Which of 11 crystals of space group P4/mcc that contain oxygen has a band gap of 3.476 eV, within 0.100 eV? The band gap is calculated for one candidate at a time with PBEsol in Quantum ESPRESSO. The table below lists the formation energy of each candidate, taken from previous calculations.

```json
[
  {"candidate": "Sr2HfTiO6", "formation energy (eV/atom)": -3.360},
  {"candidate": "Sr2ZrTiO6", "formation energy (eV/atom)": -3.314},
  {"candidate": "Sr2ZrHfO6", "formation energy (eV/atom)": -3.438},
  {"candidate": "La2AlGaO6", "formation energy (eV/atom)": -3.090},
  {"candidate": "Sr2TiSnO6", "formation energy (eV/atom)": -2.788},
  {"candidate": "Sr2HfSnO6", "formation energy (eV/atom)": -2.913},
  {"candidate": "Sr2TaGaO6", "formation energy (eV/atom)": -2.844},
  {"candidate": "La2ScAlO6", "formation energy (eV/atom)": -3.479},
  {"candidate": "ZrTiPb2O6", "formation energy (eV/atom)": -2.451},
  {"candidate": "Sr2NbRuO6", "formation energy (eV/atom)": -2.510},
  {"candidate": "Sr2RuSnO6", "formation energy (eV/atom)": -2.064}
]
```

For crystals of space group P4/mcc that contain oxygen, previous results indicate that the band gap is mostly smaller where the formation energy is higher. The choice of candidates is guided accordingly.

1. The search starts with Sr2TiSnO6, and the result is 2.711 eV.
2. The last value being too low, La2AlGaO6 follows, with a lower formation energy of -3.090 eV/atom. It returns 3.419 eV.

With this result inside the tolerance, the crystal is identified and the search stops.